Finding the biaxial strain in its plane that gives WPCl (single layer) a chosen band gap

We want to find the biaxial strain in its plane at which the band gap of WPCl (single layer) comes to 0.83 eV, to within 0.01 eV, and use PBE calculations in FLEUR for this purpose. The crystal structures used here had been relaxed beforehand with PBEsol. Runs exist for 0, +1, +2 and +4 % and for no other settings, so the question has to be answered on this grid.

We start at 0 % and obtain 0.85 eV.

Since the first run, made at the end of the range, gave a value that was too high, every setting that could lower it lies on the same side. We take +1 % next and find 0.82 eV.

With this value inside the tolerance, the search is complete after two runs.

If we interpolate between the runs, the value 0.83 eV itself is reached at roughly +0.67 %.